### Which of the crystals of four elements has the elastic constant C44 we need

Among 10 crystals of four elements, the aim was to find one whose elastic constant C44 is 42.35 GPa, give or take 3.00 GPa. Each candidate was calculated in turn with rigid-ion Morse, using LAMMPS 22 Jul 2025.

The candidates' mean nearest-neighbour distances, from calculations done earlier, are set out in this table:

| candidate | structure | mean nearest-neighbour distance (Å) |
|---|---|---|
| BaSi3GeO9 | P-6c2 | 1.70 |
| Ba4CaSn5O15 | P4/mmm | 2.21 |
| MgZnGe2O6 | R3 | 1.88 |
| Sr2ZrSnO6 | P4/mmm | 2.21 |
| BaSrGe2O6 | P4/mmm | 2.08 |
| Mg2TiSnO6 | R3 | 1.98 |
| Mg4SiGeO8 | P3m1 | 1.78 |
| Mg4TiSnO8 | F-43m | 1.92 |
| Sc4Zr2TiO12 | R-3 | 2.06 |
| Mg4Zn3NiO8 | P3m1 | 1.97 |

Past results for crystals of four elements show the mean nearest-neighbour distance and elastic constant C44 rising together for the most part, with a larger mean nearest-neighbour distance generally meaning a higher elastic constant C44. That shaped the order of the search.

For MgZnGe2O6, the first candidate, the elastic constant C44 came out as 59.97 GPa.

Too high, so I moved to a crystal with a smaller mean nearest-neighbour distance, namely Mg4SiGeO8 (1.78 Å), which gave 59.36 GPa.

Being above the target, this pointed towards a smaller mean nearest-neighbour distance, so I took BaSi3GeO9 next, with a mean nearest-neighbour distance of 1.70 Å, and got 43.99 GPa.

This crystal fits the target, so no further candidates needed checking.